Which of 13 crystals that contain aluminium has a maximum zone-centre phonon frequency without LO shift of 360.7 cm⁻¹, within 9.0 cm⁻¹? To find out, we calculate the maximum zone-centre phonon frequency without LO shift with SG4 in VASP, one candidate at a time. For each candidate we already know the mean atomic mass, as the following table shows.

```json
[
  {"candidate": "Al4GaAs3P2 (I-4m2)", "mean atomic mass (u)": 46},
  {"candidate": "Al4GaAs3N2 (I-4m2)", "mean atomic mass (u)": 43},
  {"candidate": "AlAgO2 (R-3m)", "mean atomic mass (u)": 42},
  {"candidate": "AlSb (Cmcm)", "mean atomic mass (u)": 74},
  {"candidate": "AlTlAsP (R3m)", "mean atomic mass (u)": 84},
  {"candidate": "Al2SbAs (R3m)", "mean atomic mass (u)": 63},
  {"candidate": "AlAgSeS (I2_12_12_1)", "mean atomic mass (u)": 61},
  {"candidate": "AlAgTe2 (P-4m2)", "mean atomic mass (u)": 98},
  {"candidate": "AlP (P6_3/mmc)", "mean atomic mass (u)": 29},
  {"candidate": "AlGa (Cmcm)", "mean atomic mass (u)": 48},
  {"candidate": "Sc2AlGa (P4/mmm)", "mean atomic mass (u)": 47},
  {"candidate": "Al4GaSb2As3 (I-4m2)", "mean atomic mass (u)": 65},
  {"candidate": "AlCuTe2 (Pmn2_1)", "mean atomic mass (u)": 86}
]
```

Among crystals that contain aluminium, earlier results show that the maximum zone-centre phonon frequency without LO shift is mostly lower when the mean atomic mass is higher. This guided which candidate we tried.

Our first choice is AlAgTe2, with a calculated maximum zone-centre phonon frequency without LO shift of 339.6 cm⁻¹. The result is below the target. Following the rule of thumb, we turn to a lower mean atomic mass and try AlCuTe2 (86 u), which gives 347.3 cm⁻¹. If the result changes linearly with the mean atomic mass through the last two points, the target lies at about 65 u. We therefore take Al4GaSb2As3, whose mean atomic mass of 65 u is the closest left, and get 361.2 cm⁻¹. This is the crystal we were looking for, so the search ends here after three runs.